Task: among 12 crystals of two elements, find one with a bulk modulus of 237.0 GPa, within 6.0 GPa. I compute one candidate at a time, using r2SCAN in VASP.

From previous calculations, the candidates have the following volumes per atom:

```
candidate,volume per atom (Å³)
TiS (I4_1md),14.84
SiGe (Pm),21.39
LaO (rock salt),17.00
HfB (rock salt),14.03
SrPb3 (Cu3Au type),31.36
WS3 (ReO3 type),25.25
WSi2 (P6_222),13.31
CaCl2 (Pnnm),28.09
BaSe (rock salt),37.13
CoGe2 (fluorite),14.61
TaSi (rock salt),16.89
Sc2Se3 (Immm),24.59
```

I rely on a trend seen in earlier results for crystals of two elements: a larger volume per atom usually means a lower bulk modulus. Starting with CoGe2: 138.2 GPa. That is below the target. Next is WSi2, with a smaller volume per atom of 13.31 Å³. Result: 237.5 GPa. This crystal meets the target. Done after two runs.